The minimum direct gap of Ga7Te10 (R32) was to be brought to 0.75 eV, within 0.01 eV, by choice of the pressure. The runs used LDA in CP2K. The crystal structures had been relaxed with r2SCAN beforehand. The set of settings was fixed in advance at 0, 2, 4, 6 and 8 GPa, so runs could be made at these values only.

The search began at 0 GPa, which gave 0.78 eV.

After the first run at an extreme setting gave a value that was too high, the search was limited to settings on one side. The result for 2 GPa was 0.75 eV. With this the target was reached within the tolerance. The search took two runs in total.